The aim here is to find the share of Te replaced by Se at which MgGa2Te4 (I-4) has a transverse speed of sound of 2.06 km/s, to within 0.02 km/s, using r2SCAN in the unnamed plane-wave code. Runs are only possible at the following settings: 0, 25, 50, 75 and 100 %.

At 50 %, the starting point, the result is 2.00 km/s. Since the result is too low and the direction is not yet known, a second run at 0 % is needed. It yields 1.85 km/s. From a linear estimate based on the last two runs, the target lies at about 70 %. Running at 75 %, the nearest available setting, yields 2.07 km/s. This meets the tolerance, and the search ends here, having taken three runs in total.

The following table brings together each of the runs described above, kept in their original order.

| share replaced (%) | transverse speed of sound (km/s) |
|---|---|
| 50 | 2.00 |
| 0 | 1.85 |
| 75 | 2.07 |